The question is which biaxial strain in the (11-20) plane brings the mean nearest-neighbour distance of MoSiGe (P3_212) to 2.563 Å within 0.003 Å. I calculate this with PBEsol in VASP. Only the settings -1.5, -0.75, 0, +0.75 and +1.5 % can be calculated here.

At +1.5 %, the first result is 2.623 Å. Because stretching a crystal usually moves its atoms apart and the current value is too high, the next setting to try is +0.75 %. It gives 2.609 Å. From a straight line through the last two points, the target should lie at about -1.71 %. The closest setting I can use is -1.5 %, and it gives 2.561 Å. With this, the search is done. The result is within the tolerance, and it took three runs.